The question addressed here was at which biaxial strain in the (11-20) plane the mean nearest-neighbour distance of Zr2NbN3 (P-3m1) would equal 2.240 Å to within 0.001 Å. It was answered with PET-OMAD-S calculations in UPET. The grid of settings comprised 0, +1.2, +2.4 and +3.6 % only.

The search began at +3.6 %, where the value was 2.246 Å. The value obtained so far was too high. Since stretching a crystal usually moves its atoms apart, the next run used +1.2 %, which gave 2.240 Å. The value was within the tolerance, and the search was complete after two runs.